## Reaching a target in-plane stress for FeNi2Ge (P4/mmm) by adjusting the biaxial strain in the (001) plane

In this example we search for a value of the biaxial strain in the (001) plane. At that value, the in-plane stress of FeNi2Ge (P4/mmm) should be -6.91 GPa, give or take 0.60 GPa. We use PBEsol in the unnamed code for every run. Keep in mind that only a few settings are available. They are -2, -1, +1 and +2 %.

At +1 %, the first calculation yields 2.93 GPa. The current value is too high. Here the physics helps, since more stretching needs more tensile stress. The next setting is therefore -1 %. It gives -3.26 GPa. Let us use a straight line through the last two results. It suggests about -2.2 %. The closest setting we can run is -2 %. The result there is -6.89 GPa. This result is within the tolerance. No more runs are needed.

The next table repeats each run from the steps above. The rows follow the order of the runs.

| strain (%) | in-plane stress (GPa) |
|---|---|
| 1 | 2.93 |
| -1 | -3.26 |
| -2 | -6.89 |